This section finds the thickness of a film with (110) faces that gives LiCl (rock salt) an electron affinity of 1.575 eV, within 0.010 eV. All runs used PBE+D3 as implemented in PySCF. Structural relaxation had been done with PBEsol before these calculations. Only 3.6, 7.2, 10.7 and 14.3 Å are available as settings for the runs.

We started at 3.6 Å. This gives 1.844 eV. The first run, at one end of the range of settings, gave a value above the target. All remaining settings lay on one side of it. We therefore ran 7.2 Å next, which gave 1.715 eV. The target was not yet reached, so we went on to 10.7 Å. It gives 1.624 eV. The step was in the right direction but too short. A run at 14.3 Å gives 1.579 eV. The search stops here, since the result matches 1.575 eV within the tolerance.